For In4Se3S3 (P2/m), the biaxial strain in the (001) plane is varied until the strain normal to the plane equals 2.422 % within 0.200 %. Each run is a PBE+D3(BJ) calculation in the unnamed plane-wave code. Runs are available only at the following settings: -3, -1.5, +1.5 and +3 %.

Run 1 at -1.5 %: 1.187 %. Value so far: too low. Known behaviour: a crystal that is stretched in a plane usually gets thinner across it. Next setting: -3 %, result 2.331 %. This satisfies the tolerance, so no further runs are needed. Total: two runs.